This entry records a search over thickness of a film with (100) faces for TaMnSi4 (C2/m). The target is a density of states near the Fermi level of 0.505 states/eV per atom, within 0.010 states/eV per atom, and each run is a PBE calculation in VASP. The available runs cover 3.9, 7.8, 11.7 and 15.6 Å and nothing in between.

I start at 7.8 Å and get 0.636 states/eV per atom.

Since the result is too high and one point gives no direction, I add a run at 3.9 Å. It gives 0.749 states/eV per atom.

The last step went the wrong way, so I try 11.7 Å, on the other side. It gives 0.508 states/eV per atom.

That is close enough, so no further runs were needed.